# Selecting from crystals of space group P4/nmm by formation energy

This example searches 11 crystals of space group P4/nmm for a formation energy of −0.74 eV/atom, within 0.07 eV/atom. Using VASP with PBE+U, we calculate the candidates one by one. Earlier calculations already give the volume per atom of each candidate, as listed in the table below.

```json
[
  {"candidate": "Cd2FeSiO5", "volume per atom (Å³)": 12.8},
  {"candidate": "CsKCr2F8", "volume per atom (Å³)": 16.1},
  {"candidate": "LiScNi2O4", "volume per atom (Å³)": 10.8},
  {"candidate": "Ni3GeO5", "volume per atom (Å³)": 11.2},
  {"candidate": "GdRh2As2", "volume per atom (Å³)": 18.1},
  {"candidate": "LiCo2BiO4", "volume per atom (Å³)": 13.4},
  {"candidate": "MnCu2SiO5", "volume per atom (Å³)": 11.0},
  {"candidate": "EuPt3As", "volume per atom (Å³)": 19.6},
  {"candidate": "EuIr2Pb2", "volume per atom (Å³)": 24.4},
  {"candidate": "Li2VMnO5", "volume per atom (Å³)": 11.6},
  {"candidate": "GdCu2Sn2", "volume per atom (Å³)": 21.0}
]
```

Since earlier results for crystals of space group P4/nmm show that a larger volume per atom mostly goes with a higher formation energy, we can use the volume per atom to guide the choice.

For the first candidate, MnCu2SiO5, the formation energy is −1.83 eV/atom. That is too low, so the next candidate should have a larger volume per atom: GdRh2As2, at 18.1 Å³. It gives −0.86 eV/atom. A straight line through the last two results puts the target at a volume per atom of about 19.0 Å³. Of the remaining candidates, EuPt3As comes nearest, with 19.6 Å³, and gives −0.71 eV/atom. This matches the target within the tolerance, so this crystal is the one we were looking for.